**Screening of crystals of four elements for a set maximum zone-centre phonon frequency without LO shift**

LDA calculations in VASP are run one candidate at a time to find which of 15 crystals of four elements has a maximum zone-centre phonon frequency without LO shift of 839.90 cm⁻¹, within 30.00 cm⁻¹.

Earlier calculations give the volume per atom for each candidate, as listed below.

```
candidate           volume per atom (Å³)
Ca2TiSnO6 (I4/m)                   11.49
Mg2HgSeS2 (Cm)                     23.90
Ca2ScTaO6 (P4/mmm)                 12.50
Ba2ZrSnO6 (Fm-3m)                  14.06
Hf2AgIrSn2 (R3m)                   20.75
Mg4TeSe2S (Amm2)                   26.12
Ba2TaBiO6 (I4/m)                   15.29
RbKSn2O3 (R-3m)                    20.81
AlGaSbAs (P3m1)                    25.13
Cd6TeSe3S2 (P3m1)                  27.11
LuTaSi2O8 (I-4m2)                  10.61
Ba2TiNbO6 (P4/mmm)                 12.85
MgZrInIr (F-43m)                   17.25
TiSnPb2O6 (P4/mmm)                 12.50
CaCdSi2O6 (C2/c)                   11.80
```

In earlier results for crystals of four elements, crystals with a larger volume per atom mostly show a lower maximum zone-centre phonon frequency without LO shift, and the candidates are chosen accordingly.

First, MgZrInIr is calculated, giving 297.00 cm⁻¹. Too low. Next comes LuTaSi2O8, whose volume per atom is smaller at 10.61 Å³, and it gives 1072.54 cm⁻¹. Ba2TaBiO6 follows, as its volume per atom of 15.29 Å³ is larger and the last result was too high. The result is 783.24 cm⁻¹. A straight line through the last two results puts the target at a volume per atom of about 14.37 Å³. Of those left, Ba2ZrSnO6 comes nearest (14.06 Å³), and it gives 786.18 cm⁻¹. Ba2TiNbO6 follows, as its volume per atom of 12.85 Å³ is smaller and the last result was too low. The result is 622.87 cm⁻¹. The result for Ba2TiNbO6 moved away from the target, against the rule of thumb, so volume per atom is not all that counts. The search goes on. Since the result is too low, Ca2TiSnO6 is chosen for its smaller volume per atom (11.49 Å³). It gives 821.82 cm⁻¹. With the target of 839.90 cm⁻¹ met within the tolerance, this crystal is the one that was looked for.